# Biaxial strain in the (001) plane required for a given in-plane stress of GeSnO4 (Cmmm)

For GeSnO4 (Cmmm), the biaxial strain in the (001) plane was sought at which the in-plane stress equals −7.598 GPa to within 0.700 GPa, using VASP with PBEsol. No settings other than -2, -1, +1 and +2 % are accessible in the calculations.

The first setting tested was +1 %, giving 3.153 GPa.

As the result is too high and more stretching needs more tensile stress, the search was moved accordingly. With −2 %, −7.186 GPa was obtained. With this result inside the tolerance, the search was concluded after two runs.